Finding the strain along [111] under uniaxial stress that gives SiC (zinc blende) its target isotopically pure lattice thermal conductivity at 300 K

At which strain along [111] under uniaxial stress does the isotopically pure lattice thermal conductivity at 300 K of SiC (zinc blende) hit 584.88 W/(m K), within 9.00 W/(m K)? We find out by running PBEsol calculations in GPAW. We can run the calculations at -3, -1.5, 0, +1.5 and +3 % and at no other settings.

We start at 0 % and get 542.30 W/(m K). This falls short of the target, but from one run the direction is unclear. A run at +1.5 % gives 501.27 W/(m K).

The straight line through the two most recent runs hits the target around -1.6 %. At -1.5 %, the nearest available setting, we get 582.97 W/(m K). That result is within the tolerance, which wraps up the search after three runs.

The runs described above are gathered in the following table, listed in the order they were run.

\begin{tabular}{lr}
\hline
strain (\%) & lattice thermal conductivity at 300 K, single isotopes (W/(m K)) \\
\hline
0 & 542.30 \\
1.5 & 501.27 \\
-1.5 & 582.97 \\
\hline
\end{tabular}